We seek the strain along [1-100] under uniaxial stress at which WN (WC type) has a volume per atom of 10.14 Å³, to within 0.01 Å³. The answer comes from PBEsol calculations run in SIESTA. Runs can be carried out at 0, +1.2, +2.4 and +3.6 %, and at no other setting.

The first setting tried is +1.2 %. It gives 10.20 Å³.

So far the value is too high. The relevant fact is that stretching a crystal usually gives it more volume. Accordingly, 0 % is tried next. Its result is 10.14 Å³. The target of 10.14 Å³ is thus met within the tolerance. The search ends after two runs.